# Which pressure gives InTe (rock salt) the wanted Fermi velocity

For InTe (rock salt), the pressure is changed until the Fermi velocity comes to 9.687 ×10⁵ m/s, within 0.060 ×10⁵ m/s. Method: r2SCAN. Program: VASP. Runs are available only at 0, 1.5, 3 and 6 GPa.

The search starts at 0 GPa. The result is 9.358 ×10⁵ m/s. The first run sat at an extreme setting and came out too low. That leaves settings on one side only. 3 GPa is next. It gives 10.051 ×10⁵ m/s. The last two runs, joined by a straight line, point to about 1.4 GPa. The closest available setting is 1.5 GPa, which gives 9.726 ×10⁵ m/s. This is within the tolerance. The search ends.